Task: among 15 yttrium-doped crystals, locate one whose change in volume per atom lies within 0.200 % of 2.027 %. Each candidate gets its own r2SCAN calculation in the unnamed code.

Below, the table gives each candidate with its distance to the site's neighbours from earlier calculations.

```
candidate,crystal structure,defect,mean distance to neighbours (Å)
LuH2,fluorite,"Y-doped, cell of 24 atoms",2.2211
InSb,zinc blende,"Y-doped, cell of 32 atoms",2.9758
ScAlIn2O6,R3,"Y-doped, cell of 40 atoms",2.2223
ThSnI6,P-31c,"Y-doped, cell of 32 atoms",3.0400
ThBiSe,P4/nmm,"Y-doped, cell of 24 atoms",3.2337
WO3,P4/nmm,"Y-doped, cell of 32 atoms",2.1591
LaNiO3,R-3c,"Y-doped, cell of 40 atoms",2.5287
W,bcc,"Y-doped, cell of 32 atoms",2.8273
HfN,rock salt,"Y-doped, cell of 32 atoms",2.3346
ScTaO4,P2/c,"Y-doped, cell of 24 atoms",2.2420
Ru,hcp,"Y-doped, cell of 36 atoms",2.7804
Ta,bcc,"Y-doped, cell of 32 atoms",2.9625
HfNb3O6,R-3,"Y-doped, cell of 40 atoms",2.2198
ZrHf3O8,Amm2,"Y-doped, cell of 24 atoms",2.2795
Au5Sn,R32,"Y-doped, cell of 24 atoms",2.9872
```

The choice follows a trend from earlier results: in yttrium-doped crystals, the distance to the site's neighbours and change in volume per atom mostly move in opposite directions, so a larger distance to the site's neighbours points to a smaller change in volume per atom.

1. Y-doped InSb goes first, with a change in volume per atom of 1.129 %.
2. Below target, so a smaller distance to the site's neighbours is next: Y-doped Ru (2.7804 Å) gives 2.096 %.

This is the crystal we want, and the search ends.